Using VASP with PBE0, candidates from 10 crystals that contain tin are calculated one by one until the minimum direct gap matches 4.06 eV within 0.09 eV. Before these calculations, the structures had been relaxed with another method, PBE. Each candidate's mean atomic mass is given below. It does not need to be calculated:

```
candidate   structure  mean atomic mass (u)
CsSnPbCl5        Fmmm                    80
Ba3HfSn2O9     P4/mmm                    65
Ti3SnPb2O9     P4/mmm                    55
Hf2GeSnO8        Cmm2                    56
CdSi2SnO7          C2                    36
SnSiO4             P2                    35
ZrHfSn2O8        Cmm2                    53
CsSnPbI5         Fmmm                   137
PbSnS2           R-3m                    98
GeSnO4           Cmmm                    43
```

To pick the next candidate, we use a trend seen in earlier results for crystals that contain tin: a higher mean atomic mass mostly comes with a smaller minimum direct gap. First, CdSi2SnO7 is calculated, giving 5.28 eV. With the value above the target, Ba3HfSn2O9 is chosen for its higher mean atomic mass of 65 u. It yields 3.75 eV. A straight line through the last two results puts the target at a mean atomic mass of about 59 u. Among the candidates left, Hf2GeSnO8 comes nearest (56 u), and it gives 4.74 eV. Here the search comes to an end without finding a suitable crystal. Based on the results and on the rule used to choose candidates, a mean atomic mass between 56 u and 65 u would be needed, but none of the untried candidates has one. For reference, the closest result was for Ba3HfSn2O9, at 3.75 eV.